### The search for a given volume per atom among crystals of three elements

Among 12 crystals of three elements, one with a volume per atom of 11.261 Å³ within 0.400 Å³ is sought. Candidates are calculated one after the other with LDA using SIESTA.

The mean atomic mass of each candidate is already known and is listed in the following table.

\begin{tabular}{lrr}
\hline
candidate & structure & mean atomic mass (u) \\
\hline
ScInSe3 & P6\_3/mmc & 79.3 \\
NaRhO2 & R-3m & 39.5 \\
Al4CuPt & P4/mmm & 61.1 \\
Co3PdSi4 & R3 & 49.4 \\
SnSiO4 & P321 & 35.1 \\
SiPbO3 & cubic perovskite & 56.7 \\
FeCoB2 & I-4m2 & 34.1 \\
BaTiO3 & cubic perovskite & 46.6 \\
Mg2HfO4 & Imma & 41.6 \\
LiAuS2 & Pnnm & 67.0 \\
WAsI & P-6m2 & 128.6 \\
Zr3C2N & I4/mmm & 52.0 \\
\hline
\end{tabular}

The choice of candidates draws on earlier results for crystals of three elements, which indicate that a higher mean atomic mass mostly goes together with a larger volume per atom.

The search begins with ScInSe3, for which the calculation gives 25.553 Å³. To lower the result, a candidate with a lower mean atomic mass is selected, namely FeCoB2 (34.1 u). It yields 7.566 Å³. Linear estimation from the two latest results indicates a mean atomic mass of about 43.4 u. Of those remaining, Mg2HfO4 (41.6 u) is the nearest, and it gives 11.425 Å³. With this result, the crystal sought has been found, the target of 11.261 Å³ having been met after three runs.